The question here is at which share of Sn replaced by Ge the density of Si3Sn3N8 (Pm) reaches 4.361 g/cm³, within 0.030 g/cm³. We answer it with LDA calculations in SIESTA. We can run the calculation at 0, 33.3, 66.7 and 100 %, and at no other setting.

Our starting point is 0 %, which gives 5.033 g/cm³. Because the first run already sat at the end of the range and came out too high, every remaining setting lies on one side of it. We therefore continued with 33.3 % and obtained 4.861 g/cm³. Still short of the target, though the direction is right. A run at 66.7 % gives 4.645 g/cm³. We moved in the right direction, but not far enough. The next run is at 100 %, further on, and gives 4.352 g/cm³. This is within the tolerance, so the search ends here.